Selecting among crystals that contain indium by minimum direct gap

This search covers 10 crystals that contain indium. The target minimum direct gap is 2.0 eV, with a tolerance of 0.1 eV. One candidate at a time is calculated with PBE, using GPAW 26.7.0. All structures had already been relaxed with r2SCAN. This is a different method from the one used for the values. The mean atomic mass of all candidates is already available. It is listed below.

```
candidate   structure  mean atomic mass (u)
InP          wurtzite                  72.9
InCl        rock salt                  75.1
YScInN3          Imm2                  48.5
ZnInSiN3           Cc                  41.7
Al2InAs3         P3m1                  65.6
AlIn3O6           R-3                  46.7
InAgO2           R-3m                  63.7
RbInTe2        I4/mcm                 113.9
Sc3Zn2InO8       R-3m                  36.3
YScIn2N4         C2/m                  52.4
```

Earlier results for crystals that contain indium help here. In them, mean atomic mass and minimum direct gap mostly move in opposite directions. The choice of candidate follows from this. First, AlIn3O6 is calculated. Its minimum direct gap is 1.8 eV. The value is too low. We therefore choose a crystal with a lower mean atomic mass. That crystal is ZnInSiN3, with 41.7 u. It gives 1.9 eV. The result lies within the tolerance. So this is the crystal sought.